### Computational search for a given effective electron mass in crystals that contain strontium

Among 10 crystals that contain strontium, one with an effective electron mass of 0.59 mₑ, within 0.02 mₑ, is sought. The effective electron mass is calculated for one candidate at a time at the PBE level with CP2K 2026.2. The geometries used here were obtained from an earlier relaxation with LDA. Below, the candidates are given with the band gap known from earlier calculations.

<table>
<tr><th>candidate</th><th>structure</th><th>band gap (eV)</th></tr>
<tr><td>Sr3HfTi2O9</td><td>P-3m1</td><td>2.30</td></tr>
<tr><td>SrTiSnPbO6</td><td>I-4</td><td>2.75</td></tr>
<tr><td>BaSrZr2O6</td><td>Pmm2</td><td>3.29</td></tr>
<tr><td>SrCaHf2O6</td><td>Amm2</td><td>4.00</td></tr>
<tr><td>Sr2HfPbO6</td><td>Amm2</td><td>1.34</td></tr>
<tr><td>BaSrTi2O6</td><td>P4/mmm</td><td>1.83</td></tr>
<tr><td>Sr2ZrHfS6</td><td>I4/m</td><td>0.97</td></tr>
<tr><td>SrHf2PbO6</td><td>Amm2</td><td>3.73</td></tr>
<tr><td>BaSrZrPbO6</td><td>Pmmm</td><td>1.91</td></tr>
<tr><td>Sr2HfPbO6</td><td>I4/m</td><td>2.81</td></tr>
</table>

The choice of candidates is guided by earlier results for crystals that contain strontium, in which those with a larger band gap mostly show a larger effective electron mass. The first candidate, SrTiSnPbO6, yields an effective electron mass of 0.63 mₑ. As the result is too high, Sr3HfTi2O9 is calculated next, its band gap of 2.30 eV being smaller. It yields 0.58 mₑ. This result is within the tolerance, so this crystal was identified as the one sought.